At which biaxial strain in the (11-20) plane does the in-plane stress of TaNbAg2O6 (R3) come to -4.47 GPa, to within 0.40 GPa? Calculations with PBE in VASP are used to find out. Only the settings -2, -1, +1 and +2 % can be run.

At +2 %, the calculated value is 3.65 GPa.

Given that the present value is too high and that more stretching needs more tensile stress, the appropriate next setting is +1 %. It gives 1.89 GPa.

A straight line through the last two runs reaches the target at about -2.6 %. The nearest available setting is -2 %, which gives -4.57 GPa.

The result is within the tolerance, so no further runs are needed. Total: three runs.